### Finding the pressure that gives Au (fcc) a chosen lattice parameter a

Using LDA in Quantum ESPRESSO 7.5, we look for the pressure that brings the lattice parameter a of Au (fcc) to 4.001 Å, within 0.002 Å. We restrict the search to 0, 2.5, 5 and 7.5 GPa, since these are the only settings at which a run is possible.

We start with 0 GPa and obtain 4.046 Å. The last value is too high, and pressure usually shortens the lattice parameters. So we step to 5 GPa, where the calculation returns 4.013 Å. A straight line through the last two runs reaches the target at about 6.8 GPa. The nearest available setting is 7.5 GPa, which gives 4.000 Å. After three runs, 7.5 GPa gives 4.000 Å, which meets the target.

The following table gathers each of these runs in the sequence we performed them.

| pressure (GPa) | a (Å) |
|---|---|
| 0 | 4.046 |
| 5 | 4.013 |
| 7.5 | 4.000 |